### Finding the biaxial strain in the (001) plane that gives Mo5Si3 (I4/mcm) its desired mean nearest-neighbour distance

At which biaxial strain in the (001) plane does the mean nearest-neighbour distance of Mo5Si3 (I4/mcm) reach 2.5002 Å, within 0.0009 Å? Calculations with AM05 in SIESTA are used to answer this question. Within this study, a crystal can be computed at -0.5, 0, +0.5 and +1 % only.

A first calculation at 0 % yields 2.4947 Å.
It is well established that stretching a crystal usually moves its atoms apart. As the current result was too low, the setting +1 % was the sensible next choice, and it returned 2.5070 Å.
A straight line through the last two runs reaches the target at about +0.45 %. The nearest available setting is +0.5 %, which gives 2.5008 Å.
The value is acceptably close to 2.5002 Å, and no further runs are required.